Which biaxial strain in the (0001) plane gives MgGeN2 (P3m1) a mean nearest-neighbour distance of 1.885 Å, within 0.001 Å? Runs with PBE in Quantum ESPRESSO settle the question. Calculations are available only at the following settings: -1, -0.5, 0, +0.5 and +1 %.

Starting at 0 %, the value comes out as 1.893 Å.

It is known that stretching a crystal usually moves its atoms apart. As the value is too high, the search moves to -1 % and obtains 1.885 Å. The result meets the target of 1.885 Å within the tolerance, so no further run is needed. The search took two runs.